YScAlN3 (Imm2): strain along [001] under uniaxial stress required for a specified volume per atom

For YScAlN3 (Imm2), the strain along [001] under uniaxial stress is varied until the volume per atom reaches 11.91 Å³ within 0.01 Å³. All runs use PET-OMat-S in UPET. The workflow accepts 0, +1.2, +2.4 and +3.6 % as settings and no others.

The initial run is made at 0 % and gives 11.75 Å³. The result is too low, and because stretching a crystal usually gives it more volume, the search moves to +2.4 %. This run gives 11.91 Å³. This is within the tolerance of the target, and the search ends after two runs.